**A target electron affinity among films that contain selenium**

This search runs through 13 films that contain selenium one by one. It stops at an electron affinity of 3.76 eV, within 0.04 eV. All calculations use LDA in SIESTA 5.4.2. The geometries are PBE-relaxed. Earlier calculations give the band gap of each candidate:

```
candidate             crystal structure                   film  band gap (eV)
ZnSe(10-10)                    wurtzite                 14.0 Å          1.594
PtTeSe(11-20)                      P3m1                  3.9 Å          0.569
Zn2SeS(11-20)                         –  8 Å, S at the surface          2.278
Zn4SeS3(010)                         Cm                  7.8 Å          2.422
Pb2SeS(11-20)                      R-3m                  4.3 Å          1.596
K2Au2GeSe4(010)                    Fddd                 14.0 Å          1.326
Ga2Se3(010)                          Cc                 12.0 Å          1.152
SnPbTeSe(11-20)                     R3m                  4.5 Å          1.125
Ge4Se5S3(100)                        C2                 10.2 Å          1.197
Zn3Cd3TeSe3S2(10-10)               P31m                  6.3 Å          2.075
Cd2SeS(11-20)                      P3m1                  4.3 Å          2.383
Zn3Cd2SeS4(11-20)                   R3m                  4.0 Å          2.619
Zn3Se2S(11-20)                     P3m1                  4.0 Å          2.839
```

For films that contain selenium, band gap and electron affinity tend to move in opposite directions. Earlier results show a larger band gap mostly paired with a smaller electron affinity. This steers the choice.

The first candidate is Zn3Se2S(11-20). Its electron affinity comes out at 3.44 eV.

Too low. Zn2SeS(11-20), with a smaller band gap of 2.278 eV, comes next. It yields 4.03 eV.

By a linear estimate, the target lies near a band gap of 2.535 eV. The next candidate is Zn3Cd2SeS4(11-20) (2.619 eV), the closest left. It gives 3.74 eV.

This crystal fits the requirement. No further candidates are needed.